Which of 8 crystals of space group Pmmn has a density of 9.6 g/cm³, within 0.2 g/cm³? I calculated the density with SevenNet-l3i5 in SevenNet 0.13.0, one candidate at a time.

The table gives the mean atomic mass of each candidate, which I knew beforehand:

```
candidate  mean atomic mass (u)
LiTa3O8                    56.5
NaTa3O8                    57.8
KTa3O8                     59.2
TaNbP2                     84.0
RhRu3                     101.5
Y4AlInN6                   48.5
CoPdSi2                    55.4
NiPd                       82.6
```

In earlier results for crystals of space group Pmmn, a higher mean atomic mass is mostly paired with a higher density. I used that pattern to decide which candidate to try. I began with KTa3O8 and got 6.1 g/cm³. That is too low, so next comes a crystal with a higher mean atomic mass: TaNbP2, with 84.0 u. It gives 8.6 g/cm³. Since the value is too low, I chose RhRu3, with a mean atomic mass of 101.5 u, which is higher. The result is 12.1 g/cm³. So the trail goes cold. The rule behind my search, read together with the values already in hand, points to a mean atomic mass somewhere from 84.0 u to 101.5 u. None of the untried crystals has one there. Of everything I computed, TaNbP2 came nearest, with 8.6 g/cm³.